The aim of this experiment is to find the biaxial strain in the (001) plane at which W4Se3S5 (Pm) has an effective hole mass of 0.648 mₑ, with a tolerance of 0.004 mₑ. The runs use r2SCAN in VASP 6.6.1. Before these calculations, the crystal structures had been relaxed with PBE+D3(BJ). Calculations are available only at the following settings: -1, -0.5, 0, +0.5 and +1 %.

At +1 %, the starting point, the calculation gives 0.632 mₑ. At the outer end of the range, the first run fell short of the target. This leaves one direction open, and the protocol continues with +0.5 %. The value obtained there is 0.649 mₑ. The result lies close enough to the target of 0.648 mₑ, and the search stops after two runs.